# Finding the share of Si replaced by Ge that gives SiPbC2 (P3m1) a chosen mean nearest-neighbour distance

In this part I wanted to find out at which share of Si replaced by Ge the mean nearest-neighbour distance of SiPbC2 (P3m1) reaches 2.068 Å, within 0.004 Å. To answer this I ran calculations with PBE in the unnamed plane-wave code. The settings available to me were 0, 33.3, 66.7 and 100 %, and no others.

I started at 66.7 % and got 2.017 Å. With the value too low and only one point so far, I needed a second run to see the trend. At 33.3 % I got 2.000 Å.

Since the value moved away from the target, I turned around and tried 100 %, which gave 2.067 Å. Since this lies within the tolerance, I took it as the final result and stopped.